The task is to find, among 12 crystals of space group R3c, a crystal whose elastic constant C44 is 91.9 GPa to within 3.0 GPa. The elastic constant C44 is computed with MACE-MPA-0 in MACE, one crystal after another. The table below lists the formation energy for each candidate, taken from earlier calculations.

\begin{tabular}{lr}
\hline
candidate & formation energy (eV/atom) \\
\hline
AlGaO3 & -2.5764 \\
ScGaO3 & -2.8042 \\
MgHfO3 & -3.3440 \\
LiBiO3 & -1.3560 \\
InBiC3N6 & 0.0317 \\
AlBiSe3 & -0.4992 \\
ZnSiS3 & -0.3771 \\
AlInS3 & -0.7358 \\
CuSnO3 & -1.2582 \\
TiIrO3 & -1.8677 \\
LiNbO3 & -2.6408 \\
CuSiO3 & -1.7122 \\
\hline
\end{tabular}

Earlier results for crystals of space group R3c show that those with a higher formation energy mostly have a lower elastic constant C44. We use this to decide which candidate to try next. The first candidate is AlBiSe3, and its elastic constant C44 comes out as 12.1 GPa. The result is below target, so MgHfO3, with a lower formation energy of -3.3440 eV/atom, is next. It gives 93.6 GPa. That makes it the crystal we set out to find.